## CaS (rock salt): finding the biaxial strain in the (111) plane that gives a chosen in-plane stress

Which biaxial strain in the (111) plane brings the in-plane stress of CaS (rock salt) to -1.031 GPa, within 0.200 GPa? Calculations with PET-OMat-S, carried out in UPET, settle this. Only the settings -1.6, -0.8, +0.8 and +1.6 % can be computed.

We begin at -1.6 %. The result is -1.931 GPa.

The value so far is too low. It is known that more stretching needs more tensile stress. The next setting is therefore -0.8 %, on the side this points to. It gives -0.946 GPa. The tolerance is satisfied. The search therefore ends.